**Finding the biaxial strain in the (001) plane at which Pt4Si3Ge (Cmc2_1) reaches a target in-plane stress**

The task is set for Pt4Si3Ge (Cmc2_1). At which biaxial strain in the (001) plane does its in-plane stress come to −1.0 GPa, within 0.2 GPa? Calculations with PET-OMAD-S in UPET 0.3.1 are used to answer this. No settings other than -1, -0.5, +0.5 and +1 % can be used for the runs.

The starting point is −1 %. There, −2.2 GPa is found. −0.5 % is chosen next. The reason is that the current value is too low and more stretching needs more tensile stress. The run at −0.5 % gives −1.1 GPa. This is within the tolerance, and the search ends.